On the choice of share of K replaced by Na that gives K2BaSnO4 (C2/m) a desired volume per atom

We ask what share of K replaced by Na brings the volume per atom of K2BaSnO4 (C2/m) to 17.223 Å³, allowing a deviation of 0.070 Å³. The answer is sought through calculations with PBE+D3(BJ) in SIESTA 5.4.2. It should be kept in mind that the available settings are restricted to 0, 25, 50, 75 and 100 %, and no calculation can be performed between or beyond them.

We begin at 50 %, where the calculation gives 16.659 Å³. The value so far lies below the target, but one run alone does not reveal the direction in which to move, so a second is made at 75 %, giving 16.099 Å³. A straight line through the last two runs reaches the target at about 25 %. The nearest available setting is 25 %, which gives 17.073 Å³. Since the last step moved towards the target without reaching it, the setting is carried on to 0 %, which yields 17.410 Å³. No available setting gives a result within the tolerance. The target 17.223 Å³ falls between the results for the neighbouring settings 0 % and 25 %, yet both remain too far from it. Of these, 25 % comes closest, at 17.073 Å³. Interpolating linearly between them, the target would be reached near 14 %.